**Which of the crystals that contain lutetium reaches the wanted shear modulus**

The question here is which of 12 crystals that contain lutetium has a shear modulus of 10 GPa, within 2 GPa. The shear modulus was calculated with MACE-MPA-0 in MACE 0.3.16, for one candidate at a time.

Earlier calculations give the mean nearest-neighbour distance of every candidate. These values are collected in the table below.

```
candidate	structure	mean nearest-neighbour distance (Å)
LuIn3	Cu3Au type	3.2511
LuNbO4	P2_1	2.0440
Lu2ScTaO7	Ama2	2.0511
LuWO4	Cmmm	2.0314
GdLuIn2	Heusler	3.2537
LuYTa2O8	C2	1.9739
LuYNb2O8	P1	2.0406
Lu3GaO6	R3	2.0921
LuScSiGeO7	P1	1.7751
LuY3O6	Cm	2.2570
Rb2LaLuS4	C2/m	2.9038
LuGaGe	P-6m2	2.6391
```

Earlier results for crystals that contain lutetium show that those with a larger mean nearest-neighbour distance mostly have a lower shear modulus. We use this to guide the choice of candidates.

The first candidate is Lu3GaO6, whose shear modulus comes out as 68 GPa.

Too high a value calls for a larger mean nearest-neighbour distance. The next candidate is LuIn3, at 3.2511 Å, and it gives 29 GPa.

This is too high, so the next candidate should have a larger mean nearest-neighbour distance. We chose GdLuIn2, with a mean nearest-neighbour distance of 3.2537 Å, which gives 11 GPa.

That matches the target of 10 GPa, so this is the crystal sought, found after three runs.